The aim is to find the share of K replaced by Na that brings the lattice parameter a of KNbS3 (R3m) to 6.85 Å within 0.01 Å, using PET-OMat-S+D3(BJ) calculations performed in UPET 0.3.1. The available runs are restricted to the settings 0, 33.3, 66.7 and 100 %.

A first calculation at 100 % gives 6.79 Å.
Because the initial run was made at the extreme setting and its value was too low, the search could continue in one direction only. At 33.3 % the value is 6.85 Å.
The value is within the tolerance of the target, so the search stops here, after two runs in total.